Among 13 crystals that contain indium, one with a formation energy of -2.919 eV/atom, within 0.100 eV/atom, is sought. The formation energy is calculated for one candidate at a time at the PBE+U level with VASP.

The mean atomic mass of each candidate, known beforehand, is listed below.

| candidate | structure | mean atomic mass (u) |
|---|---|---|
| V2In4O7 | P-3m1 | 52 |
| Eu4Ga8In8Cu3 | P4/mmm | 99 |
| Li2MnInF7 | Imma | 29 |
| EuIn4Au | Cmcm | 135 |
| V3In2O8 | P4bm | 39 |
| Na2Mn3InO8 | R-3m | 32 |
| RbInCoF6 | Imma | 41 |
| V2GaInO8 | P-3m1 | 35 |
| ZrMnInF7 | Cmcm | 39 |
| EuIn2Ni9 | P4/mbm | 76 |
| VInTlO4 | P-3m1 | 62 |
| GdIn4Pd | P2_1/m | 120 |
| SrCrInF6 | P-31c | 41 |

For crystals that contain indium, it is known from earlier results that the formation energy is mostly higher where the mean atomic mass is higher. This relation is applied when candidates are chosen.

Calculation of the first candidate, V3In2O8, gives -2.086 eV/atom. Since this result is too high, a crystal with a lower mean atomic mass is selected next: Li2MnInF7, with 29 u, which gives -2.913 eV/atom. With this value, the target of -2.919 eV/atom is reached, and this crystal was taken as the answer after two runs.